**Strain along [1-100] under uniaxial stress needed for a given density in SiC (P3m1)**

We look for the strain along [1-100] under uniaxial stress that brings the density of SiC (P3m1) to 3.089 g/cm³, within 0.004 g/cm³, using PBE calculations in VASP 6.6.1. Only the settings 0, +1.2, +2.4 and +3.6 % are available for runs.

Starting at +1.2 %, the result is 3.144 g/cm³. The result so far is too high. As stretching a crystal usually lowers its density, the search moves to +2.4 %, which yields 3.117 g/cm³. A linear estimate from the last two runs gives about +3.6 %. The next run uses the nearest setting, +3.6 %, and gives 3.090 g/cm³. The target 3.089 g/cm³ is met within the tolerance, and the search ends.